A search over pressure for a target Young's modulus in TaP (I4_1md)

For TaP (I4_1md), we look for the pressure that gives a Young's modulus of 280.77 GPa, accepting a deviation of 1.00 GPa. The runs are done with UPET at the PET-OMAD-S level. Keep in mind that calculations are possible at 0, 2, 4 and 8 GPa and at no other settings.

We start at 2 GPa and obtain 283.24 GPa.

This is too high, and one point alone does not tell us which way to move. The second run, at 0 GPa, gives 276.29 GPa.

The target of 280.77 GPa is enclosed by the results for 0 GPa and 2 GPa, two neighbouring settings, but the tolerance is met by neither. The nearer result belongs to 2 GPa and is 283.24 GPa. If one joins the two results by a straight line, it crosses the target at about 1.3 GPa.